Volume per atom of NbAs (I4_1md) as a function of strain along [100] under uniaxial stress

For NbAs (I4_1md), the strain along [100] under uniaxial stress is varied until the volume per atom reaches 17.09 Å³, within 0.01 Å³. Each value comes from PBEsol in VASP 6.6.1. Only the settings -1.5, 0, +1.5 and +3 % are available for runs.

At 0 %, the calculation gives 17.15 Å³.

The current result is too high, and stretching a crystal usually gives it more volume. The search therefore moves to −1.5 % and obtains 17.09 Å³.

With this result inside the tolerance, the search is complete.